Goal: find the share of Pd replaced by Ir that gives Pd3PtSi2Ge2 (Pm) a density of 12.346 g/cm³, to within 0.200 g/cm³. Each run is a PBEsol calculation in VASP 6.6.1. We can only run the calculations at 0, 33.3, 66.7 and 100 %.

A first calculation at 100 % returns 13.510 g/cm³. After a first run at the end of the range that came out too high, only one direction is left. 33.3 % gives 10.973 g/cm³. A straight line through the last two points gives about 69 %. The nearest available setting is 66.7 %. It yields 12.265 g/cm³. The value is close enough. The search ends after three runs.